Finding the biaxial strain in the (001) plane that gives Ta3Al5 (Pmmm) the right density

To settle which biaxial strain in the (001) plane yields a density of 8.79 g/cm³ for Ta3Al5 (Pmmm), within 0.02 g/cm³, a series of PBE calculations was run in VASP. Runs are available at -2, -1, 0, +1 and +2 % and at no other settings.

Starting at +2 %, the calculation returns 8.42 g/cm³.

It is known that stretching a crystal usually lowers its density. Since the value found so far is too low, the search shifts accordingly to 0 %, where the result is 8.58 g/cm³.

On a linear estimate, the target lies at about −2.6 %. The nearest setting that can be used is −2 %, and it gives 8.78 g/cm³.

This result is close enough to the target of 8.79 g/cm³, and the search stops.